Which of 11 crystals that contain lanthanum has an elastic constant C12 of 50 GPa, within 5 GPa? The elastic constant C12 is calculated with PBEsol in the unnamed plane-wave code, one candidate at a time. In the following table, the mean nearest-neighbour distance known from earlier calculations is shown for each candidate.

```
candidate,structure,mean nearest-neighbour distance (Å)
LaPtBi,half-Heusler,2.973
LiLaIn6,P4/mmm,3.154
La2HfPbO6,R-3,2.181
La2MgSiO6,R-3,1.954
LaFe2As2,I4/mmm,2.467
LaScSn,I4/mmm,3.135
LaAl2,cubic Laves,3.014
LaScIn2O6,P-6m2,2.165
La4InTe3,I4/mmm,3.203
La2CuPd,P4/mmm,3.114
La2AlGaNi8,P-6m2,2.498
```

In earlier results for crystals that contain lanthanum, the mean nearest-neighbour distance and the elastic constant C12 mostly change in opposite directions: a larger mean nearest-neighbour distance is accompanied by a lower elastic constant C12. The choice of candidates follows this trend.

For La2CuPd, the first candidate, an elastic constant C12 of 58 GPa is calculated.

Too high a value calls for a larger mean nearest-neighbour distance, and La4InTe3, with 3.203 Å, is calculated next, yielding 13 GPa.

A straight line through the last two results puts the target at a mean nearest-neighbour distance of about 3.130 Å. Of the remaining candidates, LaScSn comes nearest (3.135 Å) and gives 48 GPa.

This crystal is accordingly taken as the one that was looked for, and no further crystals are examined.